The aim was to find the pressure that brings the basal-plane thermal expansion coefficient at 300 K of BeO (wurtzite) to 4.1 ×10⁻⁶/K, within 0.1 ×10⁻⁶/K. I calculated it with PBEsol in Quantum ESPRESSO 7.5. I can only run the calculation at the following settings: 0, 3, 6 and 12 GPa.

The first run, at 0 GPa, gives 4.5 ×10⁻⁶/K.

My first run used a setting at one end of the range, and its value came out too high. That leaves only the settings on one side, so I ran 3 GPa next. It gives 4.2 ×10⁻⁶/K.

With this result the search is finished, after two runs in total.